At which pressure does the shortest interatomic distance of Cu2ZnSnS4 (I-4) reach 2.09 Å, within 0.01 Å? I answer this with LDA calculations in the unnamed plane-wave code. Keep in mind that the calculations cover just 0, 0.9, 2.1, 4.5, 9, 15, 22.5 and 30 GPa. Values in between were not computed.

My first run, at 0 GPa, gives 2.25 Å. The value so far is too high. Since pressure usually brings the atoms closer together, I know which side to search on, and I try 2.1 GPa next. It gives 2.23 Å. According to a linear estimate from the last two runs, about 16.80 GPa should hit the target. The nearest available choice is 15 GPa. It yields 2.15 Å. Drawing a straight line through the last two results, I expect the target near 24.68 GPa. I run the closest available setting, 22.5 GPa, and get 2.12 Å. The linear estimate from the last two runs is about 30.00 GPa. I use 30 GPa, the nearest available setting, which gives 2.09 Å. Close enough: the search finishes here, after five runs in total.